Our goal is a crystal with a band gap of 6.1 eV, within 0.3 eV, chosen from 13 crystals that contain rubidium. The calculations use HSE06@PBE in GPAW, and we run them for one candidate at a time. These calculations did not relax the structures themselves. The structures had already been relaxed with PBE.

We already know the mean atomic mass of every candidate. It is shown in the table below.

| candidate | mean atomic mass (u) |
|---|---|
| CsRbTeBr6 (F-43m) | 92 |
| Rb2GeF6 (Fm-3m) | 40 |
| Rb2Sn2O3 (R-3m) | 65 |
| RbLiNb2O6 (R3) | 37 |
| CsRbBrCl (P4/mmm) | 83 |
| RbLuSe2 (R-3m) | 105 |
| Rb2HfF6 (P-3m1) | 51 |
| RbLaS2 (R-3m) | 72 |
| RbAgAu6S4 (Cm) | 125 |
| Rb4PdPtF12 (R-3m) | 48 |
| RbCdCl3 (cubic perovskite) | 61 |
| RbPb2IO6 (Fm-3m) | 72 |
| Cs2RbInF6 (Fm-3m) | 58 |

Earlier results for crystals that contain rubidium show that those with a higher mean atomic mass mostly have a smaller band gap. We can use this to guide our choice among the candidates. Our first choice is Rb4PdPtF12, and the calculation gives 3.8 eV. Too low. So the next pick has a lower mean atomic mass. RbLiNb2O6, with 37 u, gives 6.0 eV. This lies close enough to 6.1 eV, so the search ends with this crystal after two runs.